# Finding the strain along [11-20] under uniaxial stress that gives Si5GeSn2 (P3m1) a chosen volume per atom

For Si5GeSn2 (P3m1), the task is to find the strain along [11-20] under uniaxial stress at which the volume per atom equals 23.775 Å³ to within 0.010 Å³. The runs below are r2SCAN calculations done in VASP. Calculations are available at -1, -0.5, 0, +0.5 and +1 % and at no other settings.

We start at 0 %. This gives 23.843 Å³. At this point the value is too high. It is known that stretching a crystal usually gives it more volume, so the search moves to -1 %. The result there is 23.699 Å³. A straight line through the last two runs reaches the target at about -0.47 %. The nearest available setting is -0.5 %, which gives 23.771 Å³. This meets the tolerance, and the search finishes.